## Finding the share of Ti replaced by La that gives TiO2 (rutile) the wanted lattice parameter a

For TiO2 (rutile), we want the share of Ti replaced by La at which its lattice parameter a equals 4.917 Å within 0.020 Å. Runs with PBEsol in the unnamed plane-wave code settle this. The settings available for the runs were 0, 6.25, 12.5 and 25 %, and no others.

At 0 %, the first calculation gives 4.591 Å.

Because the starting setting was already at the edge of the range, a result that is too low leaves the search with only one direction to move in. Trying 6.25 % next gives 4.634 Å.

The last step went the right way but not far enough, so we go further, to 25 %. It gives 4.910 Å.

With this result inside the tolerance, we can stop the search.